Which share of P replaced by Te gives GaIn3P4 (P-43m) a lattice parameter a of 5.8779 Å, within 0.0100 Å? Runs with PBEsol in VASP settle this. The runs are restricted to 0, 6.25, 12.5 and 25 %, and no other settings are available.

Starting at 0 %, the calculation gives 5.7672 Å. Since the first run was already at an end of the range and came out too low, all remaining settings lie on one side. 6.25 % is next and gives 5.8236 Å. A linear estimate from the last two runs puts the target near 12.3 %. We take the closest setting, 12.5 %, and obtain 5.8739 Å. That lies within the tolerance, and the search is complete after three runs.